Matching a required Young's modulus within crystals of space group Imm2

Which of 14 crystals of space group Imm2 has a Young's modulus of 42.1 GPa, to within 7.0 GPa? Each candidate is calculated in turn with PBE in the unnamed plane-wave code. For reference, the table below lists the mean nearest-neighbour distance of every candidate from previous calculations.

\begin{tabular}{lr}
\hline
candidate & mean nearest-neighbour distance (Å) \\
\hline
CsKBa4As2Br4 & 3.361 \\
Zr3Sn3N8 & 2.133 \\
PtSnSe2S2 & 2.491 \\
Al2InP3 & 2.408 \\
Ga5AsP4 & 2.392 \\
Hf2N2O & 1.989 \\
YTiAl2O6 & 1.934 \\
Cs3Rb2Ca2As3 & 3.467 \\
Si3Sn2 & 2.536 \\
Al5AsP4 & 2.393 \\
In5AsP4 & 2.589 \\
ZnCd4Te5 & 2.790 \\
Zn5TeSe3S & 2.477 \\
Si2N2O & 1.677 \\
\hline
\end{tabular}

In earlier results for crystals of space group Imm2, those with a larger mean nearest-neighbour distance have mostly had a lower Young's modulus. This trend, which holds for crystals of space group Imm2, is used to guide the choice.

The first candidate is Cs3Rb2Ca2As3, with a Young's modulus of 25.2 GPa. Too low, so CsKBa4As2Br4 is chosen next for its smaller mean nearest-neighbour distance of 3.361 Å. Its result is 24.9 GPa. CsKBa4As2Br4 goes against the expected trend, moving the result away from the target. Other factors besides the mean nearest-neighbour distance must matter. As the result is too low, the search moves to a smaller mean nearest-neighbour distance, choosing ZnCd4Te5 (2.790 Å). This gives 38.9 GPa. This is the crystal being sought, so the search ends here.